# A search over the biaxial strain in the (001) plane for a desired mean nearest-neighbour distance in Ba2ZnHgO4 (P4/mmm)

For Ba2ZnHgO4 (P4/mmm), the biaxial strain in the (001) plane is to be found at which the mean nearest-neighbour distance equals 2.184 Å within 0.001 Å. To this end, a series of calculations is performed in MACE with MACE-MPA-0. Runs were possible at -2, -1, 0, +1 and +2 % only, and the discussion below is confined to these settings.

The search begins at 0 %, where the result is 2.198 Å.

At -2 %, the calculation gives 2.184 Å. This setting was selected because the preceding value was too high and because stretching a crystal usually moves its atoms apart.

The deviation from the target is within the tolerance. The search is accordingly complete after two runs.